Screening crystals that contain selenium for a target density

This workflow searches 15 crystals that contain selenium for one whose density equals 4.81 g/cm³ to within 0.20 g/cm³, calculating candidates one after another with PBEsol in GPAW. Each candidate's mean atomic mass is already known and serves as a guide. The values are listed below.

| candidate | mean atomic mass (u) |
|---|---|
| RuTeSe (Pmn2_1) | 102.5 |
| Mg2SeS (P3m1) | 39.9 |
| CdCu2SnTeSe3 (Amm2) | 90.3 |
| SnPbSeS (Pmm2) | 109.2 |
| LiAsSe2 (R3m) | 60.0 |
| ZnCu2GeSe4 (I-4) | 72.6 |
| KCu2Se2 (I4/mmm) | 64.8 |
| Zn2TeSe (Pmn2_1) | 84.3 |
| Pb2TeSe (P4/mmm) | 155.2 |
| SnPbSe2 (P4/mmm) | 121.0 |
| PtGe3Te2Se2 (C2/m) | 103.3 |
| Pd4Se3S5 (R3) | 68.6 |
| MnZnSe2 (C2/m) | 69.6 |
| NaSeCN (R3m) | 32.0 |
| As2Se5 (Fdd2) | 77.8 |

The choice is guided by earlier results for crystals that contain selenium, where the density is mostly higher when the mean atomic mass is higher. The first candidate is Pb2TeSe, whose density comes out as 8.34 g/cm³. With the last result too high, Zn2TeSe is chosen next for its lower mean atomic mass of 84.3 u. Its calculation gives 5.62 g/cm³. A linear estimate based on the last two results points to a mean atomic mass of about 63.2 u, so KCu2Se2, whose mean atomic mass of 64.8 u is nearest among those left, is calculated next. It gives 5.21 g/cm³. Drawing a straight line through the two most recent results places the target near a mean atomic mass of 45.8 u. The nearest remaining crystal is Mg2SeS, at 39.9 u, which yields 2.73 g/cm³. From the last two points, a linear estimate suggests a mean atomic mass of roughly 60.8 u. The candidate nearest to this is LiAsSe2, with 60.0 u, and its result is 4.83 g/cm³. This crystal satisfies the target within the tolerance, which ends the search after five runs.